The uniaxial stress of AlGaIn2N4 (Pm) is to be brought to -2.32 GPa, within 0.40 GPa, by adjusting the strain along [001] under uniaxial stress. Each run is a PET-MAD-S 1.6 calculation in UPET. The available runs are limited to the settings -2, -1, +1 and +2 %.

Starting at +2 %, one obtains 4.27 GPa.

Given that more stretching needs more tensile stress, a value that is too high points towards -1 %. The run at that setting gives -2.08 GPa.

This falls within the tolerance of the target, so the search ends.